Search for a specified effective hole mass in crystals of space group P3m1

The aim is to find, among 10 crystals of space group P3m1, one whose effective hole mass equals 0.321 mₑ within 0.050 mₑ. Candidates are calculated one at a time with PBEsol, using the unnamed plane-wave code.

Values of band gap for all candidates, known from earlier calculations, are collected in the table below.

| candidate | band gap (eV) |
|---|---|
| Zn5CdTe5Se | 0.419 |
| YSc4BN6 | 0.990 |
| Y3Ga2InN6 | 0.933 |
| MgZn3Se4 | 1.411 |
| TiSi3O8 | 4.303 |
| Al2Ga4As3P3 | 0.982 |
| NaSbTe2 | 0.440 |
| KLuCdH6 | 0.606 |
| Ga3InN4 | 0.683 |
| Al6AsP5 | 1.169 |

The choice of candidates follows a trend from earlier results for crystals of space group P3m1: a larger band gap mostly comes with a larger effective hole mass.

We start with Al6AsP5, which gives 0.382 mₑ.

Being above the target, the result calls for a smaller band gap. The next candidate, YSc4BN6 at 0.990 eV, gives 2.764 mₑ.

The result for YSc4BN6 moved away from the target, against the rule of thumb, so the band gap is not the only factor. The search continues. Since the result exceeds the target, the next candidate has a smaller band gap. This is NaSbTe2 (0.440 eV), which gives 0.128 mₑ.

This is below the target, so a crystal with a larger band gap is next: Ga3InN4, with 0.683 eV. It gives 0.379 mₑ.

Linear estimation from the last two results points to a band gap of about 0.627 eV. We take KLuCdH6, whose band gap of 0.606 eV is the closest available, and obtain 0.309 mₑ.

This crystal is therefore the one sought, found after five runs.